The aim is to find the strain along [1-100] under uniaxial stress at which the maximum zone-centre phonon frequency without LO shift of BaTiO3 (P6_3/mmc) comes to 735 cm⁻¹, within 1 cm⁻¹. Calculations with PBE in the unnamed plane-wave code are used for this. Runs may be made at -2, -1, 0, +1 and +2 %. No other settings are possible.

Starting at 0 %, the result is 741 cm⁻¹. As the value is above the target and one run cannot show the direction, the next run is at +1 %. The result is 735 cm⁻¹. The target is 735 cm⁻¹, and this result falls within the tolerance. The search ends after two runs.